Finding which of the 12 films with (11-20) faces has an ionisation energy of 5.49 eV, within 0.10 eV, meant calculating the candidates one after the other, which I did with HSE06 in VASP. The crystal structures themselves had been relaxed beforehand with r2SCAN. Each candidate's band gap was already available from earlier calculations, and the table below lists them.

| candidate | crystal structure | film | band gap (eV) |
|---|---|---|---|
| MgSe(11-20) | – | 8 Å, Se at the surface | 3.9 |
| LaSeF(11-20) | P6_3/mmc | 8.4 Å | 3.0 |
| ScGaN2(11-20) | P3m1 | 5.0 Å | 2.5 |
| Li5NCl2(11-20) | R-3m | 7.2 Å | 2.5 |
| Cd2HgTe2Se(11-20) | P3m1 | 6.8 Å | 1.8 |
| ScInO3(11-20) | R3m | 6.8 Å | 3.9 |
| Al4Sb3As(11-20) | R3m | 6.4 Å | 0.7 |
| LiTaO3(11-20) | R3c | 10.4 Å | 5.0 |
| TiO2(11-20) | P6_222 | 12.4 Å | 4.8 |
| Al2In2P3N(11-20) | P3m1 | 7.7 Å | 1.9 |
| CaSb2O6(11-20) | P-31m | 5.3 Å | 4.0 |
| Zn2TeSe(11-20) | R3m | 4.1 Å | 3.3 |

For films with (11-20) faces, earlier results show the band gap and ionisation energy mostly rise together: where the band gap is larger, the ionisation energy is mostly higher as well. That guided the choice. I started with Cd2HgTe2Se(11-20), whose ionisation energy came out at 5.78 eV. To bring the value down, the next candidate needed a smaller band gap, so I took Al4Sb3As(11-20) (0.7 eV), which gave 5.47 eV. This is therefore the crystal the search was meant to find, reached after two runs.